Search among crystals that contain indium for a target band gap

Which of 11 crystals that contain indium has a band gap of 1.6 eV, within 0.1 eV? The band gap is calculated for one candidate at a time, with AK13 in VASP. The geometries were taken from an earlier relaxation with PBEsol.

The mean atomic mass of each candidate is already known and is listed below.

| candidate | structure | mean atomic mass (u) |
|---|---|---|
| InTlTe2 | I4/mcm | 143.6 |
| Al2InBN4 | P3m1 | 29.5 |
| In2Au2Te3S | C2 | 129.8 |
| RbInTe2 | I4/mcm | 113.9 |
| NaInTe2 | I4/mcm | 98.3 |
| Al2GaInN4 | P3m1 | 36.8 |
| In2Cu2Te3S | C2 | 96.4 |
| KInTe2 | I4/mcm | 102.3 |
| AlInTe2 | I4/mcm | 99.3 |
| AlInS2 | C2/c | 51.5 |
| ScAl2InN4 | P3m1 | 33.7 |

Among crystals that contain indium, a higher mean atomic mass has mostly been found together with a smaller band gap in earlier results, and the selection was guided accordingly. For the first candidate, NaInTe2, a value of 1.3 eV is found. With the result too low, AlInS2 is taken next, as its mean atomic mass of 51.5 u is lower. It gives 1.0 eV. The result for AlInS2 does not follow the rule of thumb and lies further from the target. Other factors besides the mean atomic mass evidently play a part. The search continues. A crystal with a lower mean atomic mass is required, as the last value is too low. Al2InBN4, whose mean atomic mass is 29.5 u, yields 1.7 eV. The target 1.6 eV is thereby met, so this crystal was taken as the one looked for.